Using PBEsol in Quantum ESPRESSO, we look for the biaxial strain in the (001) plane that brings the mean nearest-neighbour distance of CoGe2 (Cmce) to 2.4495 Å, within 0.0008 Å. We can run calculations at -0.5, 0, +0.5 and +1 % and at no other settings.

We start at 0 %, which gives 2.4409 Å. The current value is too low. It is known that stretching a crystal usually moves its atoms apart, so +0.5 % is the sensible next step. The run at +0.5 % gives 2.4456 Å.

Drawing a straight line through the last two results puts the target at roughly +0.91 %. We therefore run at +1 %, the closest setting available, and get 2.4499 Å. This meets the target of 2.4495 Å within the tolerance, so no further runs are needed.